**Adjustment of biaxial strain in the (0001) plane to set the mean nearest-neighbour distance of TaWMoN3 (R3)**

At which biaxial strain in the (0001) plane does the mean nearest-neighbour distance of TaWMoN3 (R3) come to 2.222 Å, within 0.002 Å? Runs with r2SCAN in VASP were made to find out. Only the settings 0, +1.5, +3 and +4.5 % were available for the runs.

The run at 0 % came first and gave 2.192 Å. The value so far was too low. Since stretching a crystal usually moves its atoms apart, the next run used +3 %, which gave 2.212 Å. From the last two runs, a linear estimate pointed to about +4.5 %. At +4.5 %, the nearest setting available, the result was 2.223 Å. This was close enough to 2.222 Å, and the search was closed after three runs.